Target: a change in volume per atom of -5.08 % for RbKAu2 (Heusler), give or take 0.50 %. The setting to find is the pressure. Calculations are done with PBEsol in GPAW 26.7.0. The available settings are 1, 2, 3 and 4 GPa. There are no runs at any other setting.

At 4 GPa, the result is -14.21 %.

Too low at an extreme setting means the search can only move one way. The next run uses 3 GPa and returns -11.67 %.

Draw a straight line through the last two points: it hits the target near 0.4 GPa. We take 1 GPa, the closest setting, and get -4.87 %.

Inside the tolerance. The search finishes after three runs.